## Locating a crystal with a set band gap among crystals that contain lanthanum

Which of 9 crystals that contain lanthanum has a band gap of 2.28 eV, within 0.09 eV? The band gap is calculated with LDA in CP2K, one candidate at a time. All calculations used structures relaxed earlier with PBE.

The following table gives the known mean atomic mass of each candidate.

| candidate | structure | mean atomic mass (u) |
|---|---|---|
| La2FeCoSi2 | P-4m2 | 74.8 |
| LaMgTlMoO6 | F-43m | 56.0 |
| LaAl2BiO6 | R32 | 49.8 |
| LaInCu2O4 | C2/m | 55.6 |
| CaLaAlO4 | I4mm | 38.6 |
| CaLaTlMoO6 | F-43m | 57.5 |
| LaCu2Sn2 | P4/nmm | 100.7 |
| LaAl2SbO6 | R32 | 41.1 |
| LaCrO3 | P6_3/mmc | 47.8 |

For crystals that contain lanthanum, earlier results link a higher mean atomic mass to a smaller band gap in most cases. The choice follows this rule. For CaLaAlO4, the first candidate, the band gap is 2.89 eV. This is too high, so the next candidate has a higher mean atomic mass: LaAl2BiO6, with 49.8 u. It gives 2.31 eV. This meets the target within the tolerance, so the search ends here with this crystal.